A target formation energy among crystals of four elements

One candidate at a time, PBEsol runs in VASP look for a crystal among 12 crystals of four elements with a formation energy of −3.1476 eV/atom, within 0.1000 eV/atom. Already known for all candidates is the mean atomic mass:

| candidate | structure | mean atomic mass (u) |
|---|---|---|
| Sr2GaAsN4 | P4mm | 46.99 |
| MgZnSn6O8 | P1 | 58.12 |
| Zr2NbSnO8 | Amm2 | 43.50 |
| GaSbAsP | Pmm2 | 74.34 |
| Zn3HgTe2Se2 | Cm | 101.23 |
| Ni5Pd3Si2Ge6 | Pm | 69.04 |
| BaNa2CdSb2 | Pmc2_1 | 89.87 |
| NaLiTa2S6 | Cmmm | 58.42 |
| TaNbW2S8 | Pm | 74.83 |
| HfZn4SnO8 | F-43m | 49.05 |
| In3Ag3Bi2N2 | P4mm | 111.40 |
| LaY2Al3O9 | Cm | 36.11 |

For crystals of four elements, earlier results suggest that the formation energy is mostly higher where the mean atomic mass is higher, so the choice follows the mean atomic mass.

1. The search starts with HfZn4SnO8, which gives −1.8708 eV/atom.
2. To come down, the next choice is LaY2Al3O9, whose mean atomic mass of 36.11 u is lower. It gives −3.1948 eV/atom.

This crystal fits the target, so the search stops here.